This section identifies which of 15 crystals of space group Cmcm has a Young's modulus of 217.3 GPa, within 10.0 GPa. We calculated candidates one by one with PET-OMAD-S in UPET 0.3.1.

The candidates and their mean nearest-neighbour distance, taken from earlier calculations, are given below.

| candidate | mean nearest-neighbour distance (Å) |
|---|---|
| SrCaZnN2 | 2.07 |
| RbAg2I3 | 2.97 |
| SrPd | 2.94 |
| Zr2HfN3 | 2.24 |
| CaSn | 3.06 |
| ZrPt | 2.75 |
| InI | 3.20 |
| LiNbO3 | 1.90 |
| AlMoB | 2.15 |
| Pt6Si2Ge | 2.46 |
| ScZrBC2 | 1.79 |
| BaGe2Sn | 2.91 |
| WO3 | 1.82 |
| BaSn | 3.27 |
| Ag2SiO3 | 1.81 |

Among crystals of space group Cmcm, a larger mean nearest-neighbour distance mostly goes with a lower Young's modulus, according to earlier results. This trend guided the search.

WO3 was calculated first. It gives 180.2 GPa.

To raise the result, we chose ScZrBC2, whose mean nearest-neighbour distance is smaller (1.79 Å). This gives 222.0 GPa.

It is therefore the crystal we were looking for. The search took two runs.